Which of the crystals that contain bismuth has the wanted minimum direct gap?

Which of 12 crystals that contain bismuth has a minimum direct gap of 0.365 eV, within 0.090 eV? We calculate the minimum direct gap with PBE+D3(BJ) in GPAW, one candidate at a time. The table lists the formation energy of every candidate, taken from earlier calculations.

| candidate | structure | formation energy (eV/atom) |
|---|---|---|
| Bi5SbTe5Se4 | Cm | -0.270 |
| AlBiO3 | P4mm | -2.128 |
| BiAsN2F2 | C2/c | -0.568 |
| Bi4TeSe4O | Cm | -0.431 |
| CuBiSCl2 | Cmcm | -0.703 |
| Bi4TeSe5 | C2/m | -0.345 |
| BiClO | P4/nmm | -1.387 |
| BiSb3S6 | Cm | -0.383 |
| BiI3 | P-31m | -0.799 |
| NaBiAsBr | R3m | -0.772 |
| ScTa2BiSe8 | P2 | -0.807 |
| Bi2Sb2Te2SeS3 | Cm | -0.292 |

For crystals that contain bismuth, earlier results link a higher formation energy to a smaller minimum direct gap in most cases. We let this steer the search. Our first choice, Bi5SbTe5Se4, yields 0.180 eV. Since the value lies below the target, we move to a lower formation energy and take BiSb3S6, at -0.383 eV/atom. It yields 0.307 eV. This is the crystal we are looking for, so the search stops here.